In this exercise, the effective electron mass of 12 crystals that contain oxygen is calculated one candidate at a time, using PBEsol in SIESTA 5.4.2, until one comes within 0.04 mₑ of 0.25 mₑ. The geometries come from an earlier relaxation with PBE.

The table below lists the minimum direct gap of every candidate, taken from earlier calculations.

| candidate | minimum direct gap (eV) |
|---|---|
| Sc2Al3CuO8 (P1) | 2.13 |
| BaCaZr2O6 (P4/mmm) | 3.41 |
| ScIn3Cu4O8 (C2/m) | 0.67 |
| LaYAl2O6 (P-3m1) | 3.50 |
| LaYGa2O6 (P4/mmm) | 3.07 |
| AlGa2InO6 (R3) | 2.40 |
| KLaO2 (R-3m) | 3.78 |
| YTaO4 (P2_1/c) | 3.75 |
| Ta2O5 (Pmm2) | 2.53 |
| Zr3HfO8 (Amm2) | 4.13 |
| MgZnW2O8 (P2) | 3.02 |
| Zn2Al2CdO6 (R3m) | 0.77 |

In earlier results for crystals that contain oxygen, crystals with a larger minimum direct gap have usually had a larger effective electron mass. The search makes use of this trend.

Our first candidate, KLaO2, gives 0.83 mₑ. The value lies above the target, and the next choice is therefore Sc2Al3CuO8, with a smaller minimum direct gap of 2.13 eV. Its result is 0.50 mₑ. A straight line through the last two results puts the target at a minimum direct gap of about 0.88 eV. Of the remaining candidates, Zn2Al2CdO6 comes nearest (0.77 eV), and it gives 0.27 mₑ. That is within the tolerance, so the search ends here after three runs.